Which of 12 crystals of four elements has a band gap of 1.978 eV, within 0.200 eV? To answer this, the band gap is calculated for one candidate at a time with HSE06 in VASP 6.6.1. Before these calculations, the crystal structures were relaxed with PBEsol. Known values of mean atomic mass for the candidates are as follows.

| candidate | structure | mean atomic mass (u) |
|---|---|---|
| AlGaInSb3 | P1 | 96 |
| Al2InSbAs2 | I-4m2 | 73 |
| ScAl2BiO6 | R3 | 40 |
| Li4ScNbN4 | P2/m | 22 |
| HfTiSO | P3m1 | 69 |
| BaSrRh2O6 | P4/mmm | 53 |
| AlBSbN | R3m | 43 |
| ZnCdSeS | P3m1 | 72 |
| ScNbSn2O6 | P4/mmm | 47 |
| ZnCd3Te2Se2 | Pm | 102 |
| TiRuPb2O6 | P4/mmm | 66 |
| MgZnGe2O6 | R3 | 33 |

The choice is guided by earlier results for crystals of four elements: within that group, those with a higher mean atomic mass mostly show a smaller band gap.

The first candidate is MgZnGe2O6, with a band gap of 4.903 eV. The result is above the target, which points to a crystal with a higher mean atomic mass. Al2InSbAs2, whose mean atomic mass is 73 u, gives 1.455 eV. Joining the last two results by a straight line gives a mean atomic mass of about 67 u for the target. TiRuPb2O6, with 66 u, is the closest of those remaining and gives 0.000 eV. With TiRuPb2O6 the result moves the wrong way, so the mean atomic mass is only a rough guide. The search continues from here. Since the result falls short of the target, ScAl2BiO6 is chosen next for its lower mean atomic mass of 40 u. Its value is 4.197 eV. A straight line through the last two results puts the target at a mean atomic mass of about 54 u. Of the candidates left, BaSrRh2O6 comes closest (53 u), and it gives 0.000 eV. A linear estimate from the last two results places the target at a mean atomic mass of about 47 u. The nearest remaining candidate is ScNbSn2O6, at 47 u, which yields 1.919 eV. Being within the tolerance, this crystal satisfies the search, and no further candidates are examined.